The aim is to find, among 15 crystals of space group Pmm2, a crystal whose mean nearest-neighbour distance is 2.5215 Å within 0.0500 Å. Each candidate is calculated in turn with MACE-MPA-0 in MACE 0.3.16. Below, each candidate is listed with its known mean atomic mass.

```
candidate    mean atomic mass (u)
ZrHf3                         157
ZrTiTa2O8                      52
NiCu2Pt                        95
CuAuPdSn                      121
YTlSeO                         97
Pb2SeS                        131
Hf2TaNbN4                      86
HfTi3V2N6                      42
ZrTiSi2                        49
LuYZr2Hf4                     145
Mg2Hg2Te3Se                   114
ZrTiTa2Si4                     77
Al2Ga2PN3                      33
Ni3Ag3Sn2                      92
GaIn5As6                       91
```

The choice of candidates is guided by earlier results for crystals of space group Pmm2. In these, the mean nearest-neighbour distance is mostly larger when the mean atomic mass is higher.

The first calculation, for ZrHf3, gives 3.1389 Å. The value lies above the target. The next choice is NiCu2Pt, with a lower mean atomic mass of 95 u. It gives 2.5526 Å. The result agrees with the target of 2.5215 Å within the tolerance. This crystal is the one looked for.